# Biaxial strain in the (001) plane as a means of setting the strain normal to the plane of Cs2PdI6 (I4/mmm)

The aim here is to find the biaxial strain in the (001) plane for which Cs2PdI6 (I4/mmm) has a strain normal to the plane of 0.10 %, within 0.02 %, using PBEsol calculations in GPAW 26.7.0. Runs are limited to -1, -0.5, +0.5 and +1 %, and no intermediate settings are available.

We begin at -1 %, which gives 0.22 %.

Physically, a crystal that is stretched in a plane usually gets thinner across it. As the value so far is too high, the next run was made with -0.5 %, which yields 0.10 %. The deviation from the target is now within the tolerance. In all, two runs were made.